### Search over share of Al replaced by Sn for a target lattice parameter a of Al2Cu (I4/mcm)

For Al2Cu (I4/mcm), the share of Al replaced by Sn is sought at which the lattice parameter a equals 6.5688 Å to within 0.0400 Å. The runs were made in the unnamed code with PBEsol. For this question, results can be obtained at 0, 25, 50, 75 and 100 % only.

A first run was made at 75 %, giving 6.4624 Å. The result is too low. Since one run does not show which way to go, a second run was made at 25 %, giving 6.1221 Å. According to a straight line through the last two points, the target lies at about 91 %. A run at the nearest setting, 100 %, yielded 6.6564 Å. The target of 6.5688 Å lies between the results for 75 % and 100 %, which are neighbouring settings, but neither result is within the tolerance. The closest result, 6.6564 Å, is obtained with 100 %. A straight line between the two results reaches the target at about 89 %.